The question is which of 12 crystals that contain molybdenum has a product of resistivity and mean free path of 8.11 ×10⁻¹⁶ Ω m², to within 0.40 ×10⁻¹⁶ Ω m². To answer it, we calculate the product of resistivity and mean free path candidate by candidate, using PBEsol in VASP 6.6.1.

The table below lists the Fermi velocity for each candidate, taken from earlier calculations.

```
candidate  structure  mean Fermi velocity (×10⁵ m/s)
TaMo       CsCl type                             8.0
WMoSiC          P3m1                             4.5
HfTaMo2       P4/mmm                             4.9
VMoSiC          P3m1                             2.5
NbMoN           P3m1                             5.5
TiMo3           Immm                             5.2
ZrMoSi2         R-3m                             3.5
TiTaMo2       P4/mmm                             4.6
NbPtMo2       P4/mmm                             5.2
TiCu2Mo         Pmmm                             3.7
AlCu2Mo        F-43m                             2.4
Ti2Mo          P-3m1                             2.8
```

We can use a trend seen in earlier results for crystals that contain molybdenum. Those with a higher Fermi velocity mostly have a smaller product of resistivity and mean free path, which tells us where to look.

We start with TaMo. Its product of resistivity and mean free path comes out as 6.71 ×10⁻¹⁶ Ω m².

The value is below the target. We move to a lower Fermi velocity and pick NbMoN, with 5.5 ×10⁵ m/s, which gives 7.41 ×10⁻¹⁶ Ω m².

Following a straight line through the two latest results, we want a Fermi velocity near 3.0 ×10⁵ m/s. Ti2Mo, with 2.8 ×10⁵ m/s, is the closest one left. It gives 7.99 ×10⁻¹⁶ Ω m².

That is the crystal we wanted. The search ends here.